## Mean nearest-neighbour distance of W3MoSe8 (P-6m2) as a function of pressure

The search determines the pressure at which the mean nearest-neighbour distance of W3MoSe8 (P-6m2) reaches 2.5254 Å to within 0.0010 Å, using MACE-MPA-0+D3(BJ) calculations in MACE. Values exist only at 0, 2, 4 and 8 GPa, with no intermediate settings.

Initially, at 0 GPa, the value is 2.5384 Å. With the current value too high, the search moves to 4 GPa, because pressure usually brings the atoms closer together. This setting gives 2.5254 Å. The target of 2.5254 Å is thus met within the tolerance.